Among 12 films with (11-20) faces, one with a surface energy of 1.771 J/m², within 0.050 J/m², is to be found. Candidates are calculated one by one with EAM in LAMMPS 22 Jul 2025.

Earlier calculations give the mean nearest-neighbour distance of each candidate, listed in the table below.

```
candidate      crystal structure    film  mean nearest-neighbour distance (Å)
Ni6Pt(11-20)                R-3m   6.4 Å                               2.4730
CoCu(11-20)                 R-3m   6.2 Å                               2.4800
Al(11-20)                    hcp   4.3 Å                               2.8169
PdPt(11-20)                 R-3m   5.5 Å                               2.6170
Al6Ag(11-20)                 R-3   3.8 Å                               2.7014
Al6Ni(11-20)                R-3m   7.0 Å                               2.6659
NiPd(11-20)                 R-3m   8.1 Å                               2.5490
MgPb3(11-20)               P-6m2   7.0 Å                               3.2629
TaWMo(11-20)                P3m1  11.3 Å                               2.7334
CoAg(11-20)                 R-3m   9.5 Å                               2.5822
AlCuAg(11-20)               P3m1   7.0 Å                               2.6217
FeCo(11-20)                 R-3m   5.1 Å                               2.4534
```

We can be guided by a trend seen before in films with (11-20) faces: those with a larger mean nearest-neighbour distance mostly have a lower surface energy. For the first candidate, Al6Ni(11-20), we obtain a surface energy of 1.151 J/m². The result is below the target. The next candidate should have a smaller mean nearest-neighbour distance, so we take FeCo(11-20) (2.4534 Å) and obtain 2.016 J/m². From a straight line through the last two results we estimate a mean nearest-neighbour distance of 2.5136 Å. The nearest candidate left is CoCu(11-20), with 2.4800 Å, giving 1.988 J/m². We are above the target, so we move to NiPd(11-20), with a larger mean nearest-neighbour distance of 2.5490 Å. Its result is 1.761 J/m². That matches the target of 1.771 J/m², and the search is complete.